Problem: 8 crystals of space group Pm are candidates for an effective hole mass of 0.6 mₑ, within 0.1 mₑ. We calculate them one by one with PBE in VASP. Below, band gap for each candidate, taken from earlier calculations.

| candidate | band gap (eV) |
|---|---|
| In4Te2SeS | 0.71 |
| Ga4Te2SeS | 0.80 |
| Al4Te2SeS | 1.48 |
| Al2GaSb2As | 0.37 |
| BaZnSeO | 0.95 |
| B4Sb2AsP | 0.52 |
| Al2In4AsP5 | 0.79 |
| Al2BP3 | 0.92 |

Use the trend found earlier for crystals of space group Pm: a larger band gap mostly means a larger effective hole mass.

1. The search begins with Al2BP3, giving 0.3 mₑ.
2. Too low, so the next pick has a larger band gap: BaZnSeO, 0.95 eV, giving 0.6 mₑ.

This crystal meets the tolerance and ends the search.